A minimum optical phonon frequency of 89.6 cm⁻¹, with a tolerance of 6.0 cm⁻¹, is to be found among 14 crystals that contain germanium. Each candidate is calculated separately with r2SCAN in GPAW. For each candidate, volume per atom is already known from earlier calculations and is listed here:

```
candidate              volume per atom (Å³)
KNaAl2Ge2 (P4mm)                      23.78
SiGe3 (P3m1)                          22.14
ZnCu2GeSe4 (I-42m)                    21.81
SiGe (Cm)                             21.45
BaAlGe (P-6m2)                        28.64
CaMgGe (half-Heusler)                 25.84
GeC (P3m1)                            11.95
Ge3As4 (I-43d)                        23.19
GeSn (NiAs type)                      24.19
WGe2 (I4/mmm)                         15.06
Zn2Ge (antifluorite)                  17.63
Li3Ge (Fm-3m)                         15.08
Si3Ge5 (Pmm2)                         21.80
SiGe7 (Pmm2)                          22.53
```

Among crystals that contain germanium, minimum optical phonon frequency mostly falls as volume per atom rises according to earlier results. This trend was used to pick the next candidate.

A first calculation for GeC yields 107.1 cm⁻¹. As the result is above the target, WGe2 was chosen next for its larger volume per atom (15.06 Å³). This gives 168.2 cm⁻¹. Contrary to the rule of thumb, WGe2 moved the result away from the target. Volume per atom alone does not decide the outcome, and the search goes on. As the result is above the target, SiGe was chosen next for its larger volume per atom (21.45 Å³). This gives 97.2 cm⁻¹. Taking the last two results as a straight line, the target corresponds to a volume per atom of roughly 22.13 Å³. SiGe3 (22.14 Å³) is the nearest remaining candidate, and 55.1 cm⁻¹ is obtained for it. To bring the result up, Si3Ge5 was tried, having a smaller volume per atom of 21.80 Å³. It gives 86.8 cm⁻¹. The result lies within tolerance, so this is the crystal being searched for.